## Finding a crystal with a given density among crystals that contain copper

This page records a search among 12 crystals that contain copper for a density of 4.32 g/cm³, with a tolerance of 0.04 g/cm³. Each candidate is calculated in turn with r2SCAN+D4 in the unnamed plane-wave code.

We already have the mean atomic mass for all the candidates. It is given in the table below.

| candidate | structure | mean atomic mass (u) |
|---|---|---|
| Cu3AsSe3S | R3m | 67 |
| Cu3AsSeS3 | R3m | 55 |
| CuAgBr2 | P-4m2 | 83 |
| CuBC4N4 | P-43m | 18 |
| Cu2SO4 | Fddd | 32 |
| Ba2Cu2O3 | C2/m | 64 |
| Ba4Cu2S3O3 | Cm | 68 |
| ZnGa2CdCu2S6 | P1 | 53 |
| Al3Cu2 | P-3m1 | 42 |
| Cu3AsSe2S2 | Cmm2 | 61 |
| BaSrCu2S2F2 | P4mm | 57 |
| CaCu2S2 | P-3m1 | 46 |

Previous results for crystals that contain copper point to a trend: a higher mean atomic mass mostly comes with a higher density. The search follows this trend. Starting with ZnGa2CdCu2S6, the result is 4.51 g/cm³. Since the value is too high, a crystal with a lower mean atomic mass comes next. That is CaCu2S2, at 46 u, and it yields 4.55 g/cm³. For CaCu2S2, the result moves away from the target, which the rule of thumb did not lead us to expect. Other factors besides the mean atomic mass must play a part, so the search goes on. Since the value is too high, a crystal with a lower mean atomic mass comes next. That is Al3Cu2, at 42 u, and it yields 4.81 g/cm³. Against the rule of thumb, Al3Cu2 ends up further from the target. The mean atomic mass is therefore only part of the picture, and the search continues. Since the value is too high, a crystal with a lower mean atomic mass comes next. That is Cu2SO4, at 32 u, and it yields 4.32 g/cm³. This is the crystal in question, found after four runs.